## Search among films that contain germanium for a chosen ionisation energy

This entry searches 14 films that contain germanium for an ionisation energy of 5.354 eV, within 0.100 eV. Each candidate is calculated in turn with PBE in GPAW. Structures were relaxed beforehand with PBEsol.

The band gaps of the candidates come from earlier calculations. They are as follows.

| candidate | crystal structure | film | band gap (eV) |
|---|---|---|---|
| SiGeSn(100) | Imm2 | 4.1 Å, H-capped | 1.86 |
| HfGeO4(001) | I4_1/a | 10.4 Å | 3.83 |
| Li2GeO3(100) | Cmc2_1 | 4.8 Å | 3.76 |
| MgGeO3(001) | C2/c | 5.1 Å | 2.86 |
| CdGeAsP(11-20) | R3m | 8.2 Å | 0.47 |
| GeSe2(110) | I-42d | 6.1 Å | 1.52 |
| Si2GeSnC2(010) | Cm | 3.4 Å | 1.30 |
| Si2Ge(110) | C2/m | 11.1 Å, H-capped | 1.29 |
| Ge2TeS(11-20) | R3m | 6.0 Å | 0.60 |
| GeSe(11-20) | R3m | 11.7 Å | 0.68 |
| Si3Ge2Sn(100) | Imm2 | 8.0 Å, H-capped | 0.88 |
| GeSn(001) | Pmma | 6.2 Å, H-capped | 0.70 |
| In2Ge2O7(110) | C2/m | 15.7 Å | 1.62 |
| Ge2SnTe2Se(11-20) | P3m1 | 8.4 Å | 0.69 |

Among films that contain germanium, those with a larger band gap mostly have a higher ionisation energy. The search uses this as a guide. Ge2SnTe2Se(11-20) is calculated first. It gives 4.532 eV. The value falls short. Moving to a larger band gap, the next candidate is In2Ge2O7(110) (1.62 eV). It gives 7.237 eV. By a straight line through the last two results, the target lies at a band gap of about 0.97 eV. Among those not yet calculated, Si3Ge2Sn(100) is closest, with 0.88 eV. Its result is 4.427 eV. A straight line through the last two results puts the target at a band gap of about 1.12 eV. Of the candidates left, Si2Ge(110) comes nearest, with 1.29 eV. It gives 4.691 eV. This is too low. A crystal with a larger band gap is next: GeSe2(110), with 1.52 eV. It gives 5.403 eV. The search ends with this crystal, after five runs. Its result is within the tolerance.